# Finding a crystal with a target minimum direct gap among crystals of three elements

The aim is to find which of 12 crystals of three elements has a minimum direct gap of 2.379 eV within 0.100 eV. Calculations with PBE in GPAW 26.7.0 treat the candidates one after the other. The geometries stem from an earlier relaxation at the PBEsol level.

We list the known mean atomic mass of the candidates below.

| candidate | structure | mean atomic mass (u) |
|---|---|---|
| HfSi2N4 | R3m | 41.5 |
| ZrHfO4 | R-3m | 55.6 |
| Pb5TeSe4 | C2/m | 147.9 |
| Sc4Te3Se3 | C2 | 80.0 |
| BaTiO3 | cubic perovskite | 46.6 |
| Mg5ZnO6 | Cmmm | 23.6 |
| Ge2SnN4 | R3m | 45.7 |
| Zn2SeS | R3m | 60.4 |
| KZnAs | P6_3/mmc | 59.8 |
| Zn2SiO4 | Pbam | 31.8 |
| LiTaO3 | P4/mbm | 47.2 |
| Ag2IBr | R3m | 105.6 |

The choice of candidates follows a trend seen in earlier results for crystals of three elements. In these, a higher mean atomic mass usually comes with a smaller minimum direct gap.

1. Our first calculation, for Sc4Te3Se3, gives 0.774 eV.
2. Since the result is too low, the next candidate has a lower mean atomic mass. HfSi2N4 (41.5 u) gives 2.454 eV.

This makes it the crystal sought, and the search stops here.